# Tuning the density of Mg5ZnO6 (C2/m) through the biaxial strain in the (001) plane

The density of Mg5ZnO6 (C2/m) depends on the biaxial strain in the (001) plane. We look for the biaxial strain in the (001) plane that gives 4.20 g/cm³, within 0.01 g/cm³. For this we run rigid-ion Morse calculations in LAMMPS 22 Jul 2025. Only a fixed set of settings is available. These are -3, -2, -1 and 0 %.

The first run is at 0 %. It gives 4.14 g/cm³. The result so far is too low. We know that stretching a crystal usually lowers its density. So the next run uses -2 %. It gives 4.26 g/cm³. Draw a straight line through the last two results. It meets the target near -1.0 %. The closest setting we can use is -1 %, which gives 4.20 g/cm³. The tolerance is met. The search took three runs in total.